The question is at which biaxial strain in the (0001) plane the volume per atom of Mg2Cd2TeSe3 (P3m1) reaches 31.10 Å³, within 0.08 Å³. Calculations with PBE in the unnamed code answer it. The only settings that can be computed are 0, +1.2, +2.4 and +3.6 %.

We begin with a run at 0 %. This gives 30.06 Å³. The last value was too low. It is known that stretching a crystal usually gives it more volume. We therefore try +2.4 %. With this setting the result is 30.89 Å³. The change was in the right direction. It was too small. A run further on, at +3.6 %, gives 31.29 Å³. The settings +2.4 % and +3.6 % are neighbours. The target of 31.10 Å³ lies between their results. Neither result is within the tolerance. The closer one comes from +3.6 %, with 31.29 Å³. A straight line between the two results reaches the target at about +3.0 %.